### Searching crystals that contain palladium for a target volume per atom

We have 15 crystals that contain palladium and want one whose volume per atom is 15.4 Å³, give or take 0.3 Å³. We calculate the volume per atom for one candidate after another with PET-MAD-S 1.6 in UPET. We already know the mean atomic mass of every candidate, so we list it here:

| candidate | structure | mean atomic mass (u) |
|---|---|---|
| TiGaAgPd | F-43m | 82.97 |
| Ag3Pd3Sn2 | R3m | 110.04 |
| NbPdGe | P4/nmm | 90.65 |
| Li2GaPd | F-43m | 47.51 |
| Ag3Pd | Cu3Au type | 107.51 |
| CuPdSn8 | C222 | 111.96 |
| LiGa2Pd | Heusler | 63.20 |
| Pd2Pt4Ge3 | Amm2 | 134.56 |
| AlAg2Pd | F-43m | 87.29 |
| LuInPd | P-62m | 132.07 |
| NiPdAs | P-62m | 80.01 |
| TiPdSi2 | Pmn2_1 | 52.61 |
| V3InCu3Pd | P4mm | 70.59 |
| La2Al3Ga3Pd4 | P6/mmm | 82.80 |
| Pd3Pt | Cu3Au type | 128.59 |

Among crystals that contain palladium, a higher mean atomic mass mostly goes with a larger volume per atom, judging by earlier results. That guides our choice here.

We start with Ag3Pd3Sn2, and its volume per atom comes out at 17.3 Å³.

Since we're above the target, we try NbPdGe, with its lower mean atomic mass of 90.65 u. It gives 16.6 Å³.

If we draw a straight line through the last two points, the target sits near a mean atomic mass of 57.41 u. The closest remaining candidate is TiPdSi2, at 52.61 u, and it gives 14.3 Å³.

Fitting a straight line to the last two results, we land at a mean atomic mass of roughly 70.80 u. Among those left, V3InCu3Pd is closest with 70.59 u, and it gives 13.8 Å³.

The result for V3InCu3Pd moves away from the target, against the rule of thumb, so mean atomic mass is not all that matters. We keep searching. Since we're below the target, we try AlAg2Pd, with its higher mean atomic mass of 87.29 u. It gives 15.9 Å³.

We take a linear estimate through the last two results: a mean atomic mass of about 83.31 u. The best match left is TiGaAgPd, at 82.97 u, which gives 15.6 Å³.

That matches what we want, so this crystal is our answer.